Which of 13 tungsten-doped crystals that contain nitrogen has a change in volume per atom of −0.69 %, within 0.05 %? To answer this, the change in volume per atom of one candidate after another is calculated with r2SCAN in the unnamed code.

The distance to the site's neighbours of each candidate is already known from earlier calculations and is listed in the table below.

| candidate | crystal structure | defect | mean distance to neighbours (Å) |
|---|---|---|---|
| HfNbCN | R3m | W-doped, cell of 28 atoms | 2.23 |
| MoN | Amm2 | W-doped, −3% biaxial strain in the (10-10) plane, cell of 32 atoms | 2.12 |
| Zr2Hf3N5 | R-3m | W-doped, cell of 30 atoms | 2.28 |
| Ta4Nb4CN3 | P3m1 | W-doped, cell of 48 atoms | 2.15 |
| HfNb3Mo2N6 | P3m1 | W-doped, cell of 48 atoms | 2.14 |
| Ti3Nb2CN4 | Cm | W-doped, cell of 30 atoms | 2.18 |
| TiMoN2 | C2/m | W-doped, cell of 32 atoms | 2.13 |
| Hf2Ti2NbN5 | R3m | W-doped, cell of 40 atoms | 2.22 |
| Hf2InN | P6_3/mmc | W-doped, cell of 32 atoms | 2.25 |
| Zr3NbC2N2 | R-3m | W-doped, cell of 32 atoms | 2.24 |
| Nb4N3 | I4/mmm | W-doped, cell of 35 atoms | 2.19 |
| TaMoN2 | P-6 | W-doped, cell of 36 atoms | 2.12 |
| HfTi4N5 | R-3m | W-doped, cell of 40 atoms | 2.21 |

In earlier results for tungsten-doped crystals that contain nitrogen, candidates with a larger distance to the site's neighbours have mostly had a smaller change in volume per atom. This is used here to narrow the choice.

We begin with W-doped Hf2Ti2NbN5, for which the calculation gives −0.32 %.

The result lies above the target, so the next choice is W-doped Hf2InN, with a larger distance to the site's neighbours of 2.25 Å. This gives −1.22 %.

A straight line through the last two results puts the target at a distance to the site's neighbours of about 2.23 Å. Of the crystals left, W-doped HfNbCN comes nearest (2.23 Å), and it gives −0.57 %.

A straight line through the last two results puts the target at a distance to the site's neighbours of about 2.23 Å. Of the candidates left, W-doped Zr3NbC2N2 (2.24 Å) comes nearest, and it gave −0.69 %.

Its result matches the target of −0.69 % within the tolerance, so the search stops after four runs with this crystal.